At which pressure does the band gap of Ba2CdWO6 (Fm-3m) come to 2.878 eV, within 0.009 eV? Calculations with PBEsol in FLEUR MaX-R8.1 answer this. You may choose from 0, 3, 6 and 12 GPa, and no other settings are possible.

We start at 0 GPa and obtain 3.048 eV. Since the starting setting was an extreme one and its result came out too high, the search can only move in one direction. Trying 6 GPa gives 2.961 eV. A straight line through the last two runs reaches the target at about 11.7 GPa. The nearest available setting is 12 GPa, which gives 2.875 eV. That is close enough to 2.878 eV to lie within the tolerance, so the search stops after three runs.